The question was at which biaxial strain in the (001) plane the density of CsAuSe (Cmcm) reaches 6.318 g/cm³, to within 0.010 g/cm³. I've tried to answer it with PBEsol calculations in VASP. The calculations can only be run at 0, +0.75, +1.5 and +2.25 %.

At 0 %, the starting point, the result was 6.401 g/cm³. Because stretching a crystal usually lowers its density, a value that is too high tells you which side of the range to search. I therefore went to +0.75 % and got 6.341 g/cm³.

That was the right direction but not far enough. Continuing to +1.5 % gave 6.281 g/cm³. So the search ends without a match. The target, 6.318 g/cm³, falls between the results for the neighbouring settings +0.75 % and +1.5 %, and neither is within the tolerance. The closest result is 6.341 g/cm³, for +0.75 %. On a straight line between the two, the target would be met at about +1.04 %.